**The pressure at which AlRu (CsCl type) reaches the lattice parameter a I was after**

My question here is simple: what pressure brings the lattice parameter a of AlRu (CsCl type) to 2.956 Å, give or take 0.002 Å? To find out, I ran r2SCAN calculations in VASP 6.6.1. I could only run the calculations at 0, 3, 6 and 12 GPa, so the answer has to come from those settings.

I began with 3 GPa, which gives 2.969 Å. So far the value was too high. It is well established that pressure usually shortens the lattice parameters, so the next setting to try was 6 GPa, and it gave 2.957 Å. Since this is within the tolerance, there was no need for another run.